# Adjusting pressure to reach a chosen density in TiC (rock salt)

Which pressure brings the density of TiC (rock salt) to 5.02 g/cm³, within 0.01 g/cm³? Calculations with PET-OMat-S, done in UPET, settle this. The choice of setting is limited to 0, 4, 8 and 12 GPa.

At 4 GPa, the first run gives 4.95 g/cm³.

Result so far: too low. From physics, pressure raises the density. The search therefore continues with 12 GPa, which gives 5.09 g/cm³.

The last two runs define a straight line. It meets the target near 8.0 GPa. The closest setting is 8 GPa, which gives 5.02 g/cm³.

This matches 5.02 g/cm³ within the tolerance. The search stops after three runs.